At which biaxial strain in the (001) plane does FeAs (Pnma) have a density of 7.86 g/cm³, to within 0.03 g/cm³? We address this with PET-OMat-S calculations in UPET. Only the settings -3, -1.5, 0, +1.5 and +3 % were available for the runs.

At 0 %, the calculation yields 8.13 g/cm³. The result so far is too high. It is known that stretching a crystal usually lowers its density. The next run therefore uses +3 %. It gives 7.84 g/cm³.

The result falls within the tolerance. In total, the search took two runs. By interpolation, the setting for exactly 7.86 g/cm³ is about +2.79 %.